Using SevenNet-l3i5 in SevenNet, candidates from 11 crystals that contain platinum are calculated one after another until one has a Young's modulus of 85 GPa, within 6 GPa.

Candidates and their formation energy, known from earlier calculations:

| candidate | structure | formation energy (eV/atom) |
|---|---|---|
| Co3Ni3Pt2 | P4mm | -0.0911 |
| MgZnPt | Imma | -0.6695 |
| CoCuPt | P3m1 | 0.0256 |
| CoNiPt | P3m1 | 0.0459 |
| Cu5AgPt2 | Cmmm | -0.1135 |
| Al3NiPt | P3m1 | -0.8376 |
| Al10CuPt4 | I4/mmm | -0.7774 |
| PtIrSi | half-Heusler | -0.6413 |
| V2PtP2Br2 | C2/m | -0.6238 |
| Al3NiPtRh | P4mm | -0.9154 |
| Cu3Pt3SnSb | Pmm2 | -0.1835 |

Earlier results show a pattern for crystals that contain platinum. Those with a higher formation energy mostly also have a higher Young's modulus, which guides the next pick. The search starts with Al3NiPt, which gives 133 GPa. Too high. Next comes Al3NiPtRh, with a lower formation energy of -0.9154 eV/atom, giving 85 GPa. This is the crystal the search was for, and no further candidate is checked.